**Finding the pressure at which W (bcc) reaches a given lattice parameter a**

Using EAM in LAMMPS 22 Jul 2025, we search for the pressure at which the lattice parameter a of W (bcc) lies within 0.0010 Å of 3.1158 Å. Only the settings 0, 2.5, 5 and 7.5 GPa are open to calculation, so the search proceeds over this list alone.

A first calculation at 5 GPa yields 3.1237 Å.

So far the value is too high. Since pressure usually shortens the lattice parameters, the next setting should lie on the side that corrects this, and we therefore try 7.5 GPa, which gives 3.1160 Å. The result lies within the tolerance, and the search for 3.1158 Å is complete after two runs.